## Choice of strain along [0001] under uniaxial stress for a target uniaxial stress in MgSnAs2 (R3m)

At what strain along [0001] under uniaxial stress does MgSnAs2 (R3m) have a uniaxial stress of 0.76 GPa, to within 0.20 GPa? I find out with calculations in SIESTA, using PBEsol. Calculations can be done at -3, -1.5, +1.5 and +3 % and at no other settings.

Beginning with −3 %, I get −1.65 GPa. The value so far is too low. Since more stretching needs more tensile stress, I move to −1.5 %, which gives −0.82 GPa. A straight line through the last two runs reaches the target at about +1.4 %. The nearest setting available is +1.5 %, which gives 0.88 GPa. This result lies close enough to 0.76 GPa, and the search ends after three runs.